For VMnO3 (R-3), find the pressure that gives a density of 4.98 g/cm³, to within 0.01 g/cm³. You compute each setting with PBE in VASP. Only the settings 0, 1.5, 3 and 6 GPa are available for runs.

The search begins at 0 GPa, which gives 4.94 g/cm³.

So far the result is too low. We know that pressure raises the density. This tells us which side to search, and the next run uses 1.5 GPa, which gives 4.99 g/cm³. That meets the target within the tolerance. The search ends here, after two runs.